Here we search for the biaxial strain in the (111) plane that gives Cd4Te3Se (P-43m) an in-plane stress of -0.74 GPa, with a tolerance of 0.07 GPa, by running PBE calculations in GPAW. Runs are available at -1, -0.5, +0.5 and +1 % and at no other settings.

The first run, at +1 %, gives 0.68 GPa.

The value so far is too high. We know that more stretching needs more tensile stress, so the next setting to try is -0.5 %. It gives -0.35 GPa.

A straight line through the last two runs reaches the target at about -1.07 %. The nearest available setting is -1 %, which gives -0.71 GPa.

That is within the tolerance, and no further runs are needed.